## W2MoN3 (P-6m2): finding the strain along [1-100] under uniaxial stress that gives the wanted mean nearest-neighbour distance

The task: find the strain along [1-100] under uniaxial stress at which W2MoN3 (P-6m2) has a mean nearest-neighbour distance of 2.1548 Å, within 0.0010 Å. We use PBEsol in VASP 6.6.1 for each run. The calculations can be done at -3, -2, -1 and 0 %. No other settings are available.

Our first setting is 0 %. It gives 2.1609 Å. With the value too high, we look to what we know: stretching a crystal usually moves its atoms apart. This points to −1 %, which gives 2.1542 Å. That is within the tolerance, so the search stops here.